Search over biaxial strain in the (0001) plane for a target mean nearest-neighbour distance in MoSnSe2S2 (P3m1)

Calculations with PBE+D3(BJ) in GPAW 26.7.0 were used to determine at which biaxial strain in the (0001) plane the mean nearest-neighbour distance of MoSnSe2S2 (P3m1) comes to 2.5559 Å, within 0.0010 Å. Runs are available at -0.8, 0, +0.8 and +1.6 % and at no other settings, which means the setting in question can only be one of these.

The search begins at +1.6 %, where the result is 2.5655 Å.

It is known that stretching a crystal usually moves its atoms apart. With the current value too high, this pointed the search toward 0 %, and the run there gave 2.5520 Å.

From a straight line through the last two runs, the target should be reached at about +0.46 %. The next run is therefore made at +0.8 %, the nearest setting available, and gives 2.5585 Å.

Although 2.5559 Å falls between the results of the adjacent settings 0 % and +0.8 %, neither lies within the tolerance, so the search ends without a match. The best available setting is +0.8 %, giving 2.5585 Å, and interpolating linearly between the two results gives about +0.48 %.